## Screening of crystals that contain tin for a target formation energy

One of 14 crystals that contain tin is to be identified whose formation energy comes to −0.474 eV/atom, within 0.100 eV/atom. The candidates are calculated in turn with r2SCAN in the unnamed code. The volume per atom of each candidate is known from earlier calculations and is listed in the following table.

\begin{tabular}{lr}
\hline
candidate & volume per atom (Å³) \\
\hline
ZrHfSn2O6 (P4/mmm) & 14.130 \\
Si12Sn3C (I-4m2) & 21.143 \\
CuPd2Sn (P4/mmm) & 15.410 \\
Pd3Sn (Cu3Au type) & 16.021 \\
CsKSn4Cl10 (I422) & 30.097 \\
SiGe2Sn (Imm2) & 24.879 \\
GeSnP2 (I-42d) & 22.755 \\
TiSnO3 (P2\_1/m) & 14.504 \\
Hf3SnO8 (P-43m) & 11.050 \\
BaSrHfSnO6 (P4/nmm) & 14.019 \\
SnSe2 (Fd-3m) & 27.249 \\
Li2SnF6 (P-31m) & 10.626 \\
SnSb7 (R-3) & 30.195 \\
CuAgSn (half-Heusler) & 19.136 \\
\hline
\end{tabular}

Within crystals that contain tin, those with a larger volume per atom have in earlier results mostly shown a higher formation energy. The next candidate is chosen with this in mind.

GeSnP2 is calculated first and gives 0.179 eV/atom. Too high a result calls for a smaller volume per atom. The candidate Si12Sn3C, at 21.143 Å³, gives 0.280 eV/atom. The result for Si12Sn3C moved away from the target, contrary to the rule of thumb, so the volume per atom alone does not determine the outcome. The search continues. Being above the target, the result points to a crystal with a smaller volume per atom. For Pd3Sn, with 16.021 Å³, the calculation gives −0.507 eV/atom. This crystal is therefore the one sought, and the search ends.